Using PBEsol in Quantum ESPRESSO 7.5, we search for the pressure at which the lattice parameter a of TaVS5 (Pm) lies within 0.0040 Å of 4.5110 Å. Only the settings 0, 1.5, 3 and 6 GPa are open to calculation, so the search proceeds over this list alone.

At 0 GPa, the starting point, the result is 4.5922 Å. At this stage the value is too high. It is known that pressure usually shortens the lattice parameters, and so the setting 1.5 GPa should bring the value closer to the target. The run gives 4.5620 Å. A straight line through the last two runs reaches the target at about 4.0 GPa. The nearest available setting is 3 GPa, and it gives 4.5395 Å. A linear estimate from the last two points puts the target at roughly 4.9 GPa, so the next run is at 6 GPa, the nearest setting we can use. It yields 4.5116 Å. The result is within the tolerance of the target, so we stop here, having made four runs.